The lattice parameter a of crystals of space group Fmm2 that contain arsenic: looking for a target value

The question in this section is which of 10 crystals of space group Fmm2 that contain arsenic has a lattice parameter a of 8.467 Å, to within 0.040 Å. The lattice parameter a was calculated one candidate at a time with PBEsol in Quantum ESPRESSO.

The mean atomic mass was already available for all the candidates and is listed below.

| candidate | mean atomic mass (u) |
|---|---|
| Ga6Cu2As3PTe4 | 82.0 |
| In8AsP7 | 75.6 |
| CuPd5As2P2 | 80.7 |
| AlIn3Sb2As2 | 95.6 |
| Al3BAs2P2 | 37.9 |
| AlB3As2P2 | 33.9 |
| Al2Ga2AsP3 | 45.2 |
| AlGaIn2As2P2 | 67.3 |
| Al2Ga2Sb3As | 79.2 |
| Ga6Cu2AsP3Te4 | 76.5 |

For crystals of space group Fmm2 that contain arsenic, earlier results suggest that a higher mean atomic mass usually goes with a larger lattice parameter a. This trend helped to decide which candidate to try next.

The search started with AlB3As2P2, giving a lattice parameter a of 6.891 Å. As this is too low, a crystal with a higher mean atomic mass was needed, and AlIn3Sb2As2, at 95.6 u, gives 8.732 Å. A linear estimate based on the last two results suggests a mean atomic mass of about 86.7 u. Of the remaining crystals, Ga6Cu2As3PTe4 (82.0 u) lies nearest to this, and its result is 8.169 Å. The closest result obtained was 8.732 Å, for AlIn3Sb2As2. According to the trend in the results and the guiding rule, a mean atomic mass between 82.0 u and 95.6 u would be needed, but no candidate left to try had a value in that range, and so the search was brought to an end at this point.